A crystal of the required minimum direct gap among crystals that contain germanium

Using LDA in Quantum ESPRESSO 7.5, we calculated the minimum direct gap of one candidate at a time, looking among 8 crystals that contain germanium for a value of 0.9 eV within 0.1 eV. Before these calculations, the crystal structures had been relaxed with PBE+D3(BJ).

For every candidate, the mean atomic mass had been known beforehand. The table below gave it.

```json
[
  {"candidate": "Ge2CO2", "structure": "I-4m2", "mean atomic mass (u)": 37.9},
  {"candidate": "GeSnS4", "structure": "P2/m", "mean atomic mass (u)": 53.3},
  {"candidate": "ZrHfGe2O8", "structure": "Pmm2", "mean atomic mass (u)": 45.2},
  {"candidate": "SiGeN2F2", "structure": "Cmmm", "mean atomic mass (u)": 27.8},
  {"candidate": "GeSiC2", "structure": "R3m", "mean atomic mass (u)": 31.2},
  {"candidate": "MgGeO3", "structure": "P4mm", "mean atomic mass (u)": 29.0},
  {"candidate": "LaYGeI2", "structure": "R3m", "mean atomic mass (u)": 110.8},
  {"candidate": "SiGeN2", "structure": "R3m", "mean atomic mass (u)": 32.2}
]
```

For crystals that contain germanium, earlier results indicated that a higher mean atomic mass mostly went with a smaller minimum direct gap. We used this to choose among the candidates.

A first run was made for Ge2CO2, giving 1.3 eV. The last value exceeded the target, so GeSnS4, with its higher mean atomic mass of 53.3 u, was calculated next, giving 0.9 eV. With the value inside the tolerance around the target of 0.9 eV, this crystal was the answer, found after two runs.